The question is which biaxial strain in the (0001) plane gives Rh3Pb2S2 (R-3m) a volume per atom of 19.010 Å³, within 0.050 Å³. Runs at several settings with PBEsol in GPAW answer it. For reference, the available settings are -2, -1, 0, +1 and +2 %, and no others.

We begin at +1 %, which gives 18.784 Å³. So far the result is too low, and stretching a crystal usually gives it more volume. The search therefore continues with +2 %, and the value becomes 19.016 Å³. The result meets the target within the tolerance, which ends the search after two runs. By interpolation, the value would equal 19.010 Å³ at about +1.97 %.